## Finding a target mean nearest-neighbour distance for CaClF (P4/nmm) by varying the share of Ca replaced by Ba

At which share of Ca replaced by Ba does the mean nearest-neighbour distance of CaClF (P4/nmm) reach 2.5734 Å, within 0.0100 Å? We answer this with calculations using PBE in the unnamed code. Runs are available at 0, 25, 50, 75 and 100 % and at no other settings.

The first run, at 50 %, gives 2.6613 Å. The value is above the target, but a single run does not show the direction. A second run at 100 % gives 2.8635 Å. A linear estimate from the last two runs points to about 28 %. The nearest setting available is 25 %, and there the result is 2.6116 Å. We are closer but not there yet. A run further on, at 0 %, gives 2.5740 Å. This lies within the tolerance, so we are done.